At which pressure would the band gap of H7C11N (P2_1/c) come to 3.596 eV, within 0.010 eV? We answered this with r2SCAN0 runs in VASP. All structures had first been relaxed with HSE06+D3. The search was limited to the settings for which runs were possible, namely 0, 1, 2 and 4 GPa.

We started at 0 GPa, which gave 3.683 eV. With the first run at one end of the range and its value too high, the remaining settings all lay on one side. We ran 2 GPa next and obtained 3.538 eV.

Following a straight line through the previous two runs to about 1.2 GPa, we ran at the nearest setting, 1 GPa, and obtained 3.602 eV. That result lay close enough to the target of 3.596 eV, so no further runs were made.